Finding the biaxial strain in the (001) plane that gives Mg6Te5Se (Cmmm) the wanted volume per atom

Question: at which biaxial strain in the (001) plane does Mg6Te5Se (Cmmm) reach a volume per atom of 25.911 Å³, to within 0.050 Å³? The answer comes from LDA calculations run in CP2K. The available runs cover 0, +0.8, +1.6 and +2.4 %, and nothing in between or beyond.

The search begins at 0 %, with a result of 24.967 Å³. The value so far is too low. Since stretching a crystal usually gives it more volume, the next setting to try is +1.6 %, which gives 25.582 Å³. A linear estimate from the last two runs points to about +2.46 %. We use +2.4 %, the closest setting available, and get 25.894 Å³. That is within the tolerance, so the search stops here.